### Search among crystals that contain chlorine for a given effective electron mass

We screen 11 crystals that contain chlorine for an effective electron mass of 0.338 mₑ, within 0.007 mₑ, calculating one candidate after another with WC in FLEUR. Structural relaxation preceded these calculations and was done with PBE.

Earlier calculations provide the minimum direct gaps below for the candidates.

| candidate | minimum direct gap (eV) |
|---|---|
| Tl3Br2Cl (P-6m2) | 2.0 |
| Cs2AgAsCl6 (Fm-3m) | 2.2 |
| Na2HCl (P4/mbm) | 3.2 |
| LaClO (P4/nmm) | 4.0 |
| Na3Li2Cl5 (C2/m) | 5.1 |
| Na5ICl4 (P4/mmm) | 2.8 |
| Li2HCl (P4/mbm) | 2.9 |
| Pb2SbCl (P3m1) | 0.7 |
| CsMgCl3 (P6_3/mmc) | 5.0 |
| K2NaCl3 (I4/mmm) | 4.8 |
| AgCl (rock salt) | 2.7 |

In crystals that contain chlorine, earlier results link a larger minimum direct gap mostly to a larger effective electron mass. This trend guides which candidate comes next. First, Li2HCl is calculated: 0.459 mₑ. This is too high, so a crystal with a smaller minimum direct gap is next: Tl3Br2Cl, at 2.0 eV. It gives 0.280 mₑ. A straight line through the last two results puts the target at a minimum direct gap of about 2.3 eV. Of those left, Cs2AgAsCl6 comes nearest (2.2 eV) and gives 0.333 mₑ. This lies within tolerance, so this crystal is the one sought.